Target: a band gap of 1.131 eV, within 0.100 eV, among 12 crystals that contain carbon. Each candidate is calculated with rVV10 in the unnamed plane-wave code, one after the other. For each candidate, the mean nearest-neighbour distance is already known from earlier calculations:

<table>
<tr><th>candidate</th><th>mean nearest-neighbour distance (Å)</th></tr>
<tr><td>H2C7O6 (P-1)</td><td>1.28</td></tr>
<tr><td>H8C13O (P2/c)</td><td>1.17</td></tr>
<tr><td>CaH6C2 (P2_1/c)</td><td>1.25</td></tr>
<tr><td>Se2C (CdI2 type)</td><td>2.30</td></tr>
<tr><td>TeH6C8 (P2_1)</td><td>1.23</td></tr>
<tr><td>H3CF (P2_1/c)</td><td>1.16</td></tr>
<tr><td>Ta2Si4C5 (R-3m)</td><td>1.97</td></tr>
<tr><td>NbSiSnC (P3m1)</td><td>2.25</td></tr>
<tr><td>PtSiSnC (P3m1)</td><td>2.19</td></tr>
<tr><td>GeSn5C4 (P3m1)</td><td>2.27</td></tr>
<tr><td>TaSi3Ge2C2 (P3m1)</td><td>2.15</td></tr>
<tr><td>H8SeC13 (P2/c)</td><td>1.20</td></tr>
</table>

The choice of candidate follows a trend from earlier results for crystals that contain carbon: where the mean nearest-neighbour distance is larger, the band gap is mostly smaller.

First calculated is Se2C. Its band gap comes out as 0.000 eV. With the value too low, TaSi3Ge2C2 follows, with a smaller mean nearest-neighbour distance of 2.15 Å. It yields 0.000 eV. Since the value is below the target, a crystal with a smaller mean nearest-neighbour distance is chosen next. This is Ta2Si4C5, at 1.97 Å, and it gives 0.000 eV. The result is too low, so the next candidate has a smaller mean nearest-neighbour distance: CaH6C2, with 1.25 Å. It gives 3.123 eV. Since the value is above the target, a crystal with a larger mean nearest-neighbour distance is chosen next. This is H2C7O6, at 1.28 Å, and it gives 1.808 eV. Result of the search: no match. Over five runs, the computed values together with the search rule have placed the expected mean nearest-neighbour distance between 1.28 Å and 1.97 Å, and no untried candidate is in that range. The closest value obtained is 1.808 eV for H2C7O6.